The aim was to find the pressure for which the mean nearest-neighbour distance of SiGe (Cm) equals 2.366 Å to within 0.001 Å. To this end, Tersoff calculations were run with LAMMPS 22 Jul 2025. Only the settings 0, 1, 2 and 3 GPa can be used for the runs.

The search was started at 3 GPa. The result was 2.357 Å.

A value that is too low has been obtained up to this point. Since pressure usually brings the atoms closer together, the setting 1 GPa is selected next, and the result is 2.375 Å.

According to a straight line through the last two runs, the target lies at about 2.0 GPa. The closest setting available, 2 GPa, gave 2.366 Å.

The target of 2.366 Å is thus met within the tolerance, and the search is ended after three runs.